Which of 9 crystals of space group Cm that contain sulfur has an effective hole mass of 0.21 mₑ, within 0.02 mₑ? The effective hole mass is calculated for one candidate at a time with PBE+D3(BJ) in Quantum ESPRESSO. Earlier calculations give the minimum direct gap of each candidate, as listed below.

```
candidate  minimum direct gap (eV)
In8Se5S3                      0.46
GaInSeS                       1.43
GaIn2Se2S                     0.62
Sn5Se7S3                      0.63
In3Se2S                       0.45
AlInS3                        1.89
Bi4Te3S3                      0.49
GaIn3Se3S                     0.50
Cd2SbPS6                      1.48
```

Among crystals of space group Cm that contain sulfur, a larger minimum direct gap mostly goes with a larger effective hole mass, as earlier results show. We use this to choose among the candidates.

The first calculation is for Cd2SbPS6 and gives 0.77 mₑ. The result is above the target. The next choice is a crystal with a smaller minimum direct gap: In3Se2S, at 0.45 eV. It gives 0.15 mₑ. From the last two results, a straight line points to a minimum direct gap near 0.55 eV. GaIn3Se3S is nearest among those left, with 0.50 eV, and gives 0.18 mₑ. The value is short of the target, so a crystal with a larger minimum direct gap comes next. For GaIn2Se2S, with 0.62 eV, the result is 0.21 mₑ. This result is within the tolerance, so this is the crystal being sought.